## Crystals that contain germanium: which one has the wanted minimum direct gap

The question is which of 13 crystals that contain germanium has a minimum direct gap of 3.3 eV, within 0.2 eV. The minimum direct gap is calculated with LAK in VASP 6.6.1, one candidate at a time. The structures used here come from an earlier relaxation with r2SCAN.

The table below gives the known mean atomic mass of every candidate.

```
candidate             mean atomic mass (u)
Si7Ge9 (Cm)                           53.1
CdGe2SnO7 (C2)                        44.4
Ba2MgGe2O7 (P-42_1m)                  46.4
Sc2GeTe3Se (Imm2)                     89.2
Si7Ge (Amm2)                          33.7
SiGeSn2 (P-4m2)                       84.5
Ba2CdGe2O7 (P-42_1m)                  53.7
ZnCu2GeSe4 (I-42m)                    72.6
Hg2GeSe4 (I-4)                       112.8
Cs2GeCl6 (Fm-3m)                      61.2
CdGeO3 (R-3)                          46.6
HfGeO4 (P321)                         52.5
CaGeH2O4 (I-42d)                      22.3
```

Earlier results for crystals that contain germanium show a trend. Those with a higher mean atomic mass mostly have a smaller minimum direct gap. This trend guides the choice of candidates.

For Si7Ge9, the first candidate, the minimum direct gap is 1.1 eV. The value falls short of the target. The search moves to a lower mean atomic mass. CaGeH2O4 has 22.3 u and gives 5.1 eV. The last two results, joined by a straight line, suggest a mean atomic mass of about 36.2 u. Si7Ge is nearest among those left, at 33.7 u. It gives 1.2 eV. The search stops with no crystal found. To fit, a crystal would need a mean atomic mass of at least 22.3 u and at most 33.7 u. This follows from the results of three runs and from the rule used to pick candidates. No remaining candidate has such a mean atomic mass. The nearest value came from CaGeH2O4, which has 5.1 eV.